**Crystals that contain antimony screened for a target elastic constant C11**

The aim is to identify, among 10 crystals that contain antimony, one whose elastic constant C11 equals 362.17 GPa within 7.00 GPa. Each candidate is calculated separately in the unnamed code using PBEsol. The following table lists the formation energy of the candidates, taken from previous calculations.

```
candidate   structure  formation energy (eV/atom)
ScIrSb          P-62m                     −0.7607
Al6SbP5          P3m1                     −0.4529
LaCrSbO        P4/nmm                     −1.5568
Si2Sb2O7        Fd-3m                     −1.9124
Ga5Sb3P2          R3m                     −0.1594
GaIn2SbAs2      I-4m2                     −0.1417
AlGaInSb3      P6_3mc                     −0.0720
MgSb2O6      P4_2/mnm                     −1.8104
Zn2SiGeSb4        I-4                      0.0409
InB2SbP2         P3m1                      0.2295
```

Previous results for crystals that contain antimony suggest that the elastic constant C11 is mostly lower when the formation energy is higher, and the candidates are chosen accordingly. The initial calculation, for LaCrSbO, returns 146.58 GPa. Too low. The search turns to Si2Sb2O7, whose formation energy of −1.9124 eV/atom is lower, and finds 358.76 GPa. This lies within the tolerance around the target of 362.17 GPa, so this crystal is the one sought. The search required two runs.